I looked for the strain along [010] under uniaxial stress at which Ag3Au (Pmmn) has a uniaxial stress of 2.360 GPa, allowing 0.300 GPa either way, using PBEsol in VASP. The calculations can only be carried out at -2.4, -1.2, +1.2 and +2.4 %, so the answer is limited to these settings.

I began at +1.2 %, which gave 1.647 GPa. With the result too low, I relied on the fact that more stretching needs more tensile stress. That points towards +2.4 %, which gave 3.343 GPa. No setting meets the requirement. The target of 2.360 GPa lies between the results for +1.2 % and +2.4 %, which are neighbouring settings, but neither result is within the tolerance. The closer of the two is +1.2 %, with 1.647 GPa. A straight line between the two results reaches 2.360 GPa at about +1.7 %.